Sought is the biaxial strain in the (11-20) plane at which AlB3N4 (P3m1) has a minimum direct gap of 6.44 eV (within 0.02 eV). Calculations with HSE06 in VASP 6.6.1 are used for this. The calculations were done on structures that had previously been relaxed with PBE. Only the settings -2, -1, 0, +1 and +2 % can be used for the runs.

At 0 %, a value of 6.39 eV is found in the first run.
This lies below the target. To see which way to go, a second run is made at −1 %, which gives 6.45 eV.
This result is accepted, as it falls within the tolerance of the target. The search required two runs.
An exact 6.44 eV would be expected at about −0.83 %, as interpolated between the runs.